**The biaxial strain in the (111) plane needed for a given mean nearest-neighbour distance of HgSe (zinc blende)**

To find the biaxial strain in the (111) plane at which HgSe (zinc blende) has a mean nearest-neighbour distance of 2.619 Å within 0.002 Å, runs at several settings are calculated with Stillinger-Weber in LAMMPS 22 Jul 2025. Calculations are available only at -2.4, -1.2, 0, +1.2 and +2.4 %.

Starting at 0 %, the result is 2.634 Å.

The value found up to this point is too high. Stretching a crystal usually moves its atoms apart, so the search moves to -2.4 %, where the result is 2.605 Å.

A straight line through the last two runs reaches the target at about -1.2 %. The nearest available setting is -1.2 %, which gives 2.619 Å.

Since the value is now within the tolerance, no further runs are needed. The search took three runs in all.